**Determination of the pressure at which K2GeSnCl6 (P4/mmm) attains a given lattice parameter a**

The question to be answered is at which pressure the lattice parameter a of K2GeSnCl6 (P4/mmm) reaches 5.11 Å, within 0.02 Å. It is answered by calculations with PET-OMAD-S in UPET 0.3.1. It is assumed that runs are possible at 0, 2, 4, 6 and 8 GPa and at no other settings.

The first run, at 8 GPa, gives 4.99 Å.

It is known that pressure usually shortens the lattice parameters. With the current value too low, the setting is therefore moved to 6 GPa, and 5.05 Å is obtained.

Drawing a straight line through the two most recent results places the target at about 4.0 GPa. The calculation is carried out at 4 GPa, the setting closest to this, giving 5.12 Å.

This value is accepted, as it lies within the tolerance of the target.